# Finding the biaxial strain in the (100) plane for a set density in TiNbO4 (Pca2_1)

The search varies the biaxial strain in the (100) plane until the density of TiNbO4 (Pca2_1) matches 4.90 g/cm³ within 0.01 g/cm³, using MACE-MPA-0 in MACE. Runs are possible at -3.6, -2.4, -1.2 and 0 % only.

The first run, at 0 %, gives 4.75 g/cm³. The value so far is too low. Since stretching a crystal usually lowers its density, the search moves to -1.2 %, which gives 4.80 g/cm³. A linear estimate from the last two runs puts the target near -3.6 %. The run at -3.6 %, the closest setting available, gives 4.90 g/cm³. The value falls within the tolerance of the target, which ends the search.